This search concerned the pressure needed for GaAs (zinc blende) to reach an elastic constant C11 of 129.1 GPa, within 2.0 GPa. The elastic constant C11 was calculated with PBEsol, using Quantum ESPRESSO 7.5. Runs were possible at 0, 2, 4, 6 and 8 GPa and at no intermediate or further settings.

Starting at 0 GPa, the first result was 109.7 GPa.

At the outermost setting the value was too low. This left the settings on one side only, and of these 4 GPa was taken next. It gave 128.2 GPa. This met the target within the tolerance, which concluded the search.